# A target maximum instantaneous d-shell moment among crystals of space group I4/mmm that contain platinum

This section searches 11 crystals of space group I4/mmm that contain platinum for a maximum instantaneous d-shell moment of 0.748 μB, with a tolerance of 0.090 μB. Each candidate is calculated in turn with PBEsol+DMFT using w2dynamics. All calculations start from structures relaxed beforehand with r2SCAN. The calculations assume a paramagnet at 600 K. For each candidate, the maximum lasting d-shell moment is known from earlier calculations and is given below.

| candidate | max. lasting moment of a d shell (μB) |
|---|---|
| Fe2NiPt5 | 2.865 |
| NbAl5Pt2 | 0.166 |
| Co2NiPt5 | 1.650 |
| Pt2Mo | 0.346 |
| Pt2Rh | 0.259 |
| Al2Ni5Pt | 0.185 |
| MnFe2Pt5 | 4.033 |
| PdPt2 | 0.086 |
| PdPt3 | 0.079 |
| VPt8 | 0.318 |
| Fe2CoPt5 | 2.824 |

The choice of candidates is guided by earlier results for crystals of space group I4/mmm that contain platinum, in which a larger maximum lasting d-shell moment mostly coincides with a larger maximum instantaneous d-shell moment.

The first candidate is Pt2Mo, with a maximum instantaneous d-shell moment of 1.825 μB. The result lies above the target. The search therefore moves to PdPt3, whose maximum lasting d-shell moment is smaller at 0.079 μB, and obtains 0.788 μB. The crystal therefore meets the requirement, and no further candidate is examined.